For Co3Cu (P-6m2), the aim was to find the biaxial strain in the (0001) plane at which the in-plane stress reaches -4.0 GPa, to within 0.8 GPa. The calculations were made with PBEsol in VASP. Please keep in mind that the runs are restricted to -1.6, -0.8, +0.8 and +1.6 %.

At +1.6 %, the first calculation gave 6.8 GPa.

It is known that more stretching needs more tensile stress. As the value was too high, the next run used +0.8 %, and the result was 3.6 GPa.

A linear estimate from the last two runs places the target at about -1.10 %. I ran the nearest available setting, -0.8 %, and obtained -3.9 GPa.

With this result the target is met within the tolerance, after three runs.